We seek the pressure that brings the density of Ti3SnS8 (P-4m2) to 4.41 g/cm³. The tolerance is 0.04 g/cm³. Calculations use PBE in VASP. Calculations are available only at 0, 5, 10 and 20 GPa.

At 0 GPa, the result is 3.68 g/cm³. The current result is too low. It is known that pressure raises the density. The search therefore moves to 10 GPa, which gives 4.10 g/cm³.

Drawing a straight line through the last two results points to about 17.4 GPa. At the nearest setting, 20 GPa, the result is 4.40 g/cm³. This value is close enough to 4.41 g/cm³. The search is complete after three runs.